**Dependence of the maximum zone-centre phonon frequency without LO shift of AlIn5P6 (P-4m2) on pressure**

At which pressure does the maximum zone-centre phonon frequency without LO shift of AlIn5P6 (P-4m2) come to 437 cm⁻¹, within a tolerance of 5 cm⁻¹? This is established through calculations with PBEsol using VASP. Results can be obtained at 0, 1.5, 3 and 6 GPa, and at no other settings.

The first run, at 0 GPa, gives 405 cm⁻¹. Because the initial run employed an extreme setting and its result fell short of the target, the search can continue in one direction only. The setting 1.5 GPa is taken next and yields 413 cm⁻¹. A straight line fitted to the last two values meets the target at approximately 6.0 GPa. The run at 6 GPa, the setting closest to this estimate, returns 448 cm⁻¹. The target lies between the results at 1.5 GPa and 6 GPa. The next run is therefore made at 3 GPa, between these two settings, and gives 423 cm⁻¹. The search ends without a setting that meets the tolerance. The target of 437 cm⁻¹ falls between the values obtained for 3 GPa and 6 GPa, two neighbouring settings, and the nearer result is that of 6 GPa, namely 448 cm⁻¹. Interpolating linearly between them gives an estimate of about 4.7 GPa.